# Search over share of Te replaced by Se for a wanted volume per atom of IrTe2 (C2/m)

What share of Te replaced by Se brings the volume per atom of IrTe2 (C2/m) to 25.302 Å³, within 0.300 Å³? This was settled by calculations with PBE, using CP2K 2026.2. Only 0, 16.7, 50, 83.3 and 100 % are available as settings for these runs.

First, a run at 16.7 % was made, giving 24.375 Å³.

Too low a value was obtained, and one run does not show which way to go. A second run at 83.3 % gave 21.088 Å³.

Since the value moved away from the target, a run on the other side at 0 % followed and gave 25.308 Å³.

This lies within the tolerance, and the search was stopped after three runs.

From interpolation between the runs, about 0.1 % would be needed for exactly 25.302 Å³.